### Search over biaxial strain in the (001) plane for a given density of ZrVW (Imma)

Using UPET with PET-MAD-S 1.6, a series of runs is made to locate the biaxial strain in the (001) plane at which the density of ZrVW (Imma) matches 10.398 g/cm³ to within 0.008 g/cm³. The set of permitted settings is limited to -1.5, -1, -0.5 and 0 %, and any run must use one of these.

A first calculation at -0.5 % returns 10.286 g/cm³. It is known that stretching a crystal usually lowers its density. With the present value too low, the search therefore moves to -1.5 %, which returns 10.400 g/cm³. With this the target of 10.398 g/cm³ is met to within tolerance, and no further runs are needed.